## Search among crystals that contain zinc for a target maximum zone-centre phonon frequency without LO shift

PBE calculations in VASP 6.6.1 are run one candidate at a time to find which of 13 crystals that contain zinc has a maximum zone-centre phonon frequency without LO shift of 501.6 cm⁻¹, within 20.0 cm⁻¹.

Each candidate's volume per atom, known from earlier calculations, is given in the following table.

```
candidate    structure  volume per atom (Å³)
ZnCu         CsCl type                 13.09
Ba2ZnSeO6        Fm-3m                 13.28
ZnAg2SnO4         C2/m                 14.08
Li2ZnCdP2        P-4m2                 17.49
ZnSnAs2          P-4m2                 26.29
Zn5TeSeS3         Imm2                 22.58
ZnO           wurtzite                 12.40
Zn2Cd2TeSe3       Fmm2                 28.03
CaZn3Te4          Amm2                 34.79
MgZn2CdTe4        P3m1                 32.46
BaZn4Si3        P4/mmm                 19.37
ZnSb2             Pa-3                 25.47
ZnCd2Te3            Cm                 33.93
```

For crystals that contain zinc, earlier results indicate that the maximum zone-centre phonon frequency without LO shift is mostly lower where the volume per atom is larger, which informs the choice of candidate.

1. For the first candidate, CaZn3Te4, the result is 222.9 cm⁻¹.
2. BaZn4Si3 follows, as its volume per atom of 19.37 Å³ is smaller and the last result was too low. The result is 343.1 cm⁻¹.
3. Since the result is too low, ZnO is chosen for its smaller volume per atom (12.40 Å³). It gives 509.2 cm⁻¹.

With the target of 501.6 cm⁻¹ met within the tolerance, this crystal is the one that was looked for.